Which biaxial strain in the (0001) plane brings Ga3InSe3S (P3m1) to the wanted density

Here is how I looked for the biaxial strain in the (0001) plane that brings the density of Ga3InSe3S (P3m1) to 5.002 g/cm³, within 0.010 g/cm³. All runs used r2SCAN+rVV10 in the unnamed code. Only -2, -1, 0, +1 and +2 % are available as settings for these runs.

The first run, at +1 %, gave 4.875 g/cm³. With the current value too low, and given that stretching a crystal usually lowers its density, the sensible next step was 0 %. It produced 4.939 g/cm³.

Going by a straight line through the last two points, about −1.0 % should hit the target. The nearest setting, −1 %, gave 5.007 g/cm³. With that, the target of 5.002 g/cm³ is met within the tolerance, and the search is done.

I have put every run mentioned above into the table below, listed in the order they were carried out.

| strain (%) | density (g/cm³) |
|---|---|
| 1 | 4.875 |
| 0 | 4.939 |
| −1 | 5.007 |